# Finding the pressure that gives CsBr (CsCl type) the shear modulus I want

Which pressure brings the shear modulus of CsBr (CsCl type) to 17.6 GPa, within 0.7 GPa, can be answered with PET-OMAD-S calculations in UPET, and that is what was done here. We can run the calculation at 0, 2, 4 and 8 GPa and at no other setting.

Starting at 0 GPa, the calculation yields 9.1 GPa. The first run used the setting at the very end of the range, and its result was too low, so the search continued with the settings on the only side left, beginning with 2 GPa. It gave 13.7 GPa. Drawing a straight line through the two most recent points puts the target near 3.7 GPa, so the next run is at 4 GPa, the closest setting available, and it yields 17.4 GPa. That falls within the tolerance, so no further runs are needed.